To find which of 15 crystals of the Cu3Au type has a linear thermal expansion coefficient at 300 K of 14.59 ×10⁻⁶/K, within 0.40 ×10⁻⁶/K, we run PBEsol calculations in VASP 6.6.1 on one candidate at a time. Earlier calculations give the bulk modulus of each candidate:

| candidate | bulk modulus (GPa) |
|---|---|
| Ni3Si | 239 |
| AlCu3 | 150 |
| NbRh3 | 284 |
| ZrIr3 | 300 |
| Cu3Pt | 197 |
| TaIr3 | 359 |
| Al3In | 65 |
| ScPd3 | 169 |
| Ni3Pb | 169 |
| Ag3Ir | 165 |
| YIn3 | 63 |
| PdIr3 | 339 |
| NiW3 | 296 |
| PdRh3 | 271 |
| Pd3Ir | 249 |

Earlier results show a rule for crystals of the Cu3Au type: if the bulk modulus is higher, the linear thermal expansion coefficient at 300 K is mostly smaller. The choice follows this rule.

The first candidate is TaIr3, with a linear thermal expansion coefficient at 300 K of 5.82 ×10⁻⁶/K. Since the value is too low, the next candidate has a lower bulk modulus: Cu3Pt with 197 GPa, giving 11.29 ×10⁻⁶/K. A straight line through the last two results puts the target at a bulk modulus of about 99 GPa. Of the crystals left, Al3In (65 GPa) comes nearest, and it gives 26.68 ×10⁻⁶/K. That is too high, so the next crystal should have a higher bulk modulus: ScPd3, with 169 GPa. It gives 11.15 ×10⁻⁶/K. Fitting a straight line to the last two points suggests a bulk modulus of about 146 GPa. The candidate closest to that is AlCu3 (150 GPa): 14.56 ×10⁻⁶/K. That matches 14.59 ×10⁻⁶/K closely enough, and we have found our crystal.